Determination of the strain along [100] under uniaxial stress yielding a specified volume per atom for LaYAl2O6 (I-42m)

The question is at which strain along [100] under uniaxial stress the volume per atom of LaYAl2O6 (I-42m) comes to 10.290 Å³, within 0.010 Å³. It was answered by calculations with PBEsol using VASP. The settings available for the runs are limited to -3.6, -2.4, -1.2 and 0 %.

The calculation at -1.2 %, the first of the series, gave 10.349 Å³. The result up to this point was too high. This, together with the fact that stretching a crystal usually gives it more volume, led to -2.4 % being calculated next, and 10.283 Å³ was obtained. This result is within the tolerance, so the search was concluded.